Question: which of 16 crystals that contain iron has a Debye temperature of 355 K, within 8 K? We calculate the Debye temperature with MACE-MPA-0 in MACE, one candidate at a time. Known mean nearest-neighbour distances of the candidates, from earlier calculations:

```
candidate    structure  mean nearest-neighbour distance (Å)
Fe12PdPt3       I4/mmm                               2.6337
MnFe7B4           Cmm2                               2.1409
MnFeCo            Fmm2                               2.4674
FeNi2Pt           P3m1                               2.5503
FeMoAsP           P3m1                               2.3492
V6FeGe            Pm-3                               2.3194
Fe3Co2Ni          Cmmm                               2.4681
Fe2Ni5Pd4Pt         Pm                               2.5686
ZnFe2Co4Si      P4/mmm                               2.4395
MnFe2Pd          P-6m2                               2.5215
FeCoPt6         I4/mmm                               2.7575
MnFeNi6          Fm-3m                               2.5167
SrHfFe2O6           R3                               2.0508
FePdPt2         P4/mmm                               2.7610
Fe2CoNi           P3m1                               2.5266
FeCo3Ni3Pt       P-4m2                               2.5130
```

Among crystals that contain iron, a larger mean nearest-neighbour distance has mostly gone with a lower Debye temperature in earlier results, so the search uses that.

First candidate: V6FeGe. Its Debye temperature comes out at 482 K.

Too high. So next a crystal with a larger mean nearest-neighbour distance: FeNi2Pt, whose mean nearest-neighbour distance is 2.5503 Å. It gives 352 K.

That settles it. This crystal is the one looked for.